Goal: a band gap of 2.2 eV, within 0.1 eV. Candidates: 11 crystals that contain nitrogen. Method: RPBE in GPAW 26.7.0, one candidate per run. The atomic positions and cells were first relaxed with PBEsol.

For every candidate, we already know the mean atomic mass:

```
candidate,structure,mean atomic mass (u)
Zr3Si3N8,P-6,34
Si2GeSn3N8,Pm,43
Sr2TiBr2N2,I4/mmm,59
Pt2BrN,P-4m2,121
Y2Sc3AlN6,Cm,35
AlBPN,Pmc2_1,21
HfMo2N3,P-3m1,69
ZrZnAl2N4,Pm,33
Nb4C3N2,C2/m,48
Si5GeN8,I-4,23
AlGaInN3,P3m1,42
```

We use a trend from earlier results. In crystals that contain nitrogen, the band gap is mostly smaller when the mean atomic mass is higher.

We calculate AlGaInN3 first. It gives 0.6 eV. Since the result is too low, we choose a crystal with a lower mean atomic mass. This is Si5GeN8, at 23 u. Its result is 3.8 eV. A straight line through the last two results puts the target at a mean atomic mass of about 32 u. Of the remaining candidates, ZrZnAl2N4 comes nearest (33 u). It gives 2.5 eV. From a straight line through the two most recent points, a mean atomic mass of about 35 u is expected to meet the target. Among those left, Y2Sc3AlN6 (35 u) is nearest, and its result is 0.4 eV. Too low. We move to a lower mean atomic mass and pick Zr3Si3N8, whose mean atomic mass is 34 u. This gives 2.2 eV. So this is the crystal we were looking for.